This section identifies which of 15 crystals of four elements has an electron–phonon coupling constant of 0.586, within 0.020. We calculated candidates one by one with PBEsol in the unnamed plane-wave code. We list below the Drude plasma energy of each candidate. The values come from earlier calculations.

```
candidate,structure,Drude plasma energy (eV)
InAuPd2Sn,P3m1,6.1
Zr2HfCN2,P-3m1,6.8
Ta2VCN2,Amm2,3.5
AuPdSnSb,P3m1,6.5
TiTaRuW,F-43m,5.4
CoCuRhMo,I-4m2,4.6
Zr2HfCN2,P3m1,7.1
TiAlCuAg,P4mm,4.9
TaAlCoIr,P4mm,5.4
TaAlCoPt,P4mm,4.5
TaNbCN,R3m,7.1
Hf2TiC2N,P3m1,5.0
HfTi2CN2,I4/mmm,6.2
NbAlPC,P3m1,4.3
HfTaCN,P3m1,3.9
```

Among crystals of four elements, a higher Drude plasma energy mostly goes with a larger electron–phonon coupling constant, according to earlier results. This trend guided the search.

The first calculation, for TiAlCuAg, gives 0.347.

The value is too low. The next candidate, AuPdSnSb, has a higher Drude plasma energy of 6.5 eV and gives 0.502.

The result falls short of the target. Zr2HfCN2 (P3m1), with its higher Drude plasma energy of 7.1 eV, gives 0.584.

The result is within the tolerance, so the search ends with this crystal after three runs.